## Finding a wanted maximum zone-centre phonon frequency without LO shift among crystals of four elements

Calculations with PET-OMAD-S in UPET are run on 12 crystals of four elements, one after the other, until one has a maximum zone-centre phonon frequency without LO shift of 695.69 cm⁻¹ within 20.00 cm⁻¹. The table below lists the volume per atom of each candidate from earlier calculations.

```
candidate   structure  volume per atom (Å³)
Ti3V3GaGe          R3                 14.25
Al2B2SbN3        Amm2                 14.15
BaSrHf2S6       P-6m2                 23.70
CuAu2PS4          I-4                 19.00
TaNbCN           P31m                 10.96
Sc3GaInN5        I4mm                 11.18
AlIn4SbAs6       C222                 28.07
HfPdWSi          Pmmm                 15.60
YScInN3          P3m1                 12.63
HfTiMo2C4        C2/m                 10.57
Na4Au2SeC        Amm2                 20.11
ScAl2B5As8         Cm                 16.77
```

Earlier data on crystals of four elements show a trend. A larger volume per atom mostly comes with a lower maximum zone-centre phonon frequency without LO shift.

We start with ScAl2B5As8, which gives 614.66 cm⁻¹. The result falls short of the target. We move to HfPdWSi, with a smaller volume per atom of 15.60 Å³, and get 298.67 cm⁻¹. HfPdWSi did not follow the expected trend. Its result moved away from the target, so the volume per atom does not explain everything. The search continues. To bring the value up, a crystal with a smaller volume per atom is chosen. This is HfTiMo2C4 (10.57 Å³), which gives 748.03 cm⁻¹. Drawing a straight line through the last two results gives a volume per atom near 11.16 Å³. Next is Sc3GaInN5, with 11.18 Å³. It gives 700.01 cm⁻¹. This meets the target of 695.69 cm⁻¹. The search ends here.